Here the pressure is varied until the density of Si5Ge3C4 (Pm) comes to 4.77 g/cm³, allowing 0.02 g/cm³ either way. Each run is an LDA calculation in CP2K. Of all the settings one might want, only 0, 5, 10 and 15 GPa can actually be computed.

A first run at 0 GPa comes out at 4.31 g/cm³.

Here it helps to recall that pressure raises the density. The value is currently too low, so the next run uses 5 GPa and gives 4.47 g/cm³.

Drawing a straight line through the last two points puts the target near 14.4 GPa. I used 15 GPa, the closest available setting, and got 4.76 g/cm³.

That is within tolerance of the target, so the search stops here.